A search of crystals that contain germanium for a specified effective hole mass

We sought, among 12 crystals that contain germanium, a crystal with an effective hole mass of 3.795 mₑ to within 0.060 mₑ. Candidates were calculated one after another with PBE using VASP. Earlier calculations provide the minimum direct gap for all candidates, as summarised below.

| candidate | structure | minimum direct gap (eV) |
|---|---|---|
| Si4GePbN8 | Pm | 1.563 |
| SiGeSn2O8 | P2/m | 1.161 |
| TlGeI3 | P2_1/m | 2.080 |
| SiGeO4 | P-42_1m | 2.631 |
| HfGeSn2P4 | Cm | 0.790 |
| Si2Ge | I-4m2 | 0.616 |
| K2Hg3Ge2Se8 | C2 | 1.388 |
| HfSiGe2N4O2 | P1 | 2.867 |
| Ge5SnN8 | F-43m | 1.413 |
| GeSnTeSe | R3m | 0.423 |
| Si6GeC5 | P31m | 1.581 |
| Si2GeSn3N8 | C2 | 1.016 |

Among crystals that contain germanium, a larger minimum direct gap has mostly been found together with a larger effective hole mass in earlier results, and the selection of candidates was guided accordingly.

For Ge5SnN8, the first candidate, the calculation yields 0.969 mₑ. With the value below the target, the search moved to HfSiGe2N4O2, a crystal with a larger minimum direct gap (2.867 eV), which gives 3.836 mₑ. As this value matches the target within the tolerance, the search ends with this crystal, after two runs in total.